The aim is to establish the biaxial strain in the (010) plane for which the strain normal to the plane of Si7GeSn2 (Cm) lies within 0.2 % of −0.9 %. To this end, runs at several settings were made with GFN1-xTB in tblite. Only the settings -2, -1, +1 and +2 % are accessible to calculation.

A first calculation at −1 % yields 0.8 %. The value obtained so far is too high. Since a crystal that is stretched in a plane usually gets thinner across it, the next run is made at +2 %, which gives −1.8 %.

Drawing a straight line through the two most recent results, one expects the target at roughly +1.0 %. At +1 %, the nearest setting to this, the value is −0.9 %. This result agrees with the target of −0.9 % within the tolerance, and the search ends after three runs.